Finding the biaxial strain in the (001) plane at which Rh (fcc) reaches a set volume per atom

This search looks for the biaxial strain in the (001) plane at which the volume per atom of Rh (fcc) equals 13.347 Å³ within 0.020 Å³. Each run is a PBEsol calculation in the unnamed plane-wave code. In this workflow I am limited to the settings -3, -2, -1 and 0 %.

At 0 %, the first calculation yields 13.503 Å³. At this point the result was too high. It is known that stretching a crystal usually gives it more volume, so the next run used -1 % and gave 13.354 Å³. At -1 %, the result is 13.354 Å³, which meets the target. The search took two runs.